### Ti2Ta3WN6 (P3): setting the density by biaxial strain in the (0001) plane

The task is to find the biaxial strain in the (0001) plane at which the density of Ti2Ta3WN6 (P3) reaches 10.994 g/cm³, within 0.020 g/cm³. We answer this with CHGNet 0.3.0 calculations in the chgnet package. The settings we are able to run are -1.2, 0, +1.2 and +2.4 %, and no others.

Our starting point is 0 %, with a result of 11.276 g/cm³. It helps to remember that stretching a crystal usually lowers its density. Our value is too high, so +1.2 % is the next setting on the right side, and it gives 11.176 g/cm³.

The linear estimate from the last two runs is about +3.4 %. At +2.4 %, the nearest available setting, we get 11.006 g/cm³. This is within the tolerance of the target, so the search stops here.